On the pressure required for a given lattice parameter c of YNbTe2Se2 (P-6m2)

This section seeks the pressure that brings the lattice parameter c of YNbTe2Se2 (P-6m2) to 11.96 Å within 0.02 Å, using a series of r2SCAN+D3(BJ) calculations in VASP. The set of settings at which calculations were possible is limited to 0, 2, 4, 6 and 8 GPa.

The starting point is 4 GPa, for which the calculation returns 12.04 Å.

Given that the present result is too high, and given that pressure usually shortens the lattice parameters, the appropriate next setting is 6 GPa. It gives 11.95 Å.

The search is thus complete after two runs: 6 GPa gives 11.95 Å, which is within the tolerance.